At which strain along [010] under uniaxial stress does the mean nearest-neighbour distance of Ge2Bi2Te5 (Cm) reach 2.8731 Å, within 0.0003 Å? This was determined by PBEsol calculations in VASP. Only the following settings can be computed: -3, -2, -1 and 0 %.

Starting at -3 %, the calculation returns 2.8561 Å. So far the value is too low. It is known that stretching a crystal usually moves its atoms apart. The search therefore continues with -2 %, and the result is 2.8645 Å. Fitting a straight line to the two most recent points suggests about -1.0 %. The closest setting that can be used is -1 %, where the result is 2.8724 Å. The last step went in the right direction but not far enough, so the next run is at 0 %, which gives 2.8731 Å. This value meets the target within the tolerance, and the search is therefore complete.